Among 11 crystals of space group P2/m that contain selenium, a crystal is sought whose density equals 5.1 g/cm³ to within 0.1 g/cm³. Candidates are calculated one after the other with PBE+D3(BJ) in GPAW. The table below lists the candidates together with their mean atomic masses, which are already known.

| candidate | mean atomic mass (u) |
|---|---|
| GeSnSe4 | 84.54 |
| Sc4Te3Se3 | 79.95 |
| ScNbSe4 | 75.62 |
| PtSnSe2S2 | 89.31 |
| ZrTaSe4 | 98.01 |
| ZrSnTe2Se2 | 103.85 |
| TiPtSe2S2 | 77.50 |
| ZrHfTe2Se2 | 113.81 |
| Mo2Se3S | 76.81 |
| GeSnSe2S2 | 68.90 |
| Bi4Te5Se | 155.29 |

Within crystals of space group P2/m that contain selenium, earlier results show a higher density mostly accompanying a higher mean atomic mass, which guides the selection. Starting with TiPtSe2S2, the calculation gives a density of 6.5 g/cm³. The result lies above the target. Moving to a lower mean atomic mass, the next candidate is GeSnSe2S2, at 68.90 u, and it gives 5.1 g/cm³. Having reached the target after two runs, the search ends with this crystal.